The goal is the strain along [100] under uniaxial stress that brings the transverse strain of FeNiP4 (P2/m) to -0.15 %, within 0.05 %. We calculate with PET-OMat-S in UPET 0.3.1. For this question, the data set offers runs at -1, -0.5, +0.5 and +1 % and nowhere else.

The first run, at -0.5 %, gives 0.31 %. The value so far is too high. Since a crystal that is stretched in one direction usually shrinks across it, the search moves to +0.5 %, which gives -0.17 %. The target, -0.15 %, is reached within the tolerance, and the search stops. An interpolation between the runs places the exact value of -0.15 % near +0.458 %.